# Finding the biaxial strain in the (010) plane that gives Fe2NiPt (Pmmm) a target maximum atomic spin moment

At what biaxial strain in the (010) plane does Fe2NiPt (Pmmm) reach a maximum atomic spin moment of 3.094 μB, within 0.004 μB? I worked it out with LAK calculations in VASP. Before these calculations, the geometries had already been relaxed with PBEsol. For this I'm restricted to runs at -1.6, -0.8, 0, +0.8 and +1.6 %.

At 0 % the first calculation gives 3.101 μB. This is above the target, but one run isn't enough to know where to go, so the second run was at +0.8 %, giving 3.124 μB.

The change moved away from the target, so the next run was at -0.8 %, in the other direction, which gives 3.081 μB. So the search ends without a match. The neighbours -0.8 % and 0 % straddle 3.094 μB, and neither is close enough. I would report 0 %, which gave 3.101 μB, and note that a linear estimate places the target near -0.28 %.

For reference, this is the full list of runs, in the order they were done.

| strain (%) | max. spin moment of an atom (μB) |
|---|---|
| 0 | 3.101 |
| 0.8 | 3.124 |
| -0.8 | 3.081 |